For TeSe5 (P1), the goal is a volume per atom of 25.300 Å³, with a tolerance of 0.006 Å³. The setting to vary is the strain along [001] under uniaxial stress, and each run is a PBEsol calculation in VASP. The available runs cover -3, -2, -1 and 0 % and nothing in between.

We start at -3 % and obtain 25.166 Å³. So far the result is too low, and stretching a crystal usually gives it more volume. That points the search toward -1 %, where the value becomes 25.225 Å³. The result is closer, but not yet at the target, so we continue to 0 % and get 25.296 Å³. This result falls inside the tolerance, and the search stops here.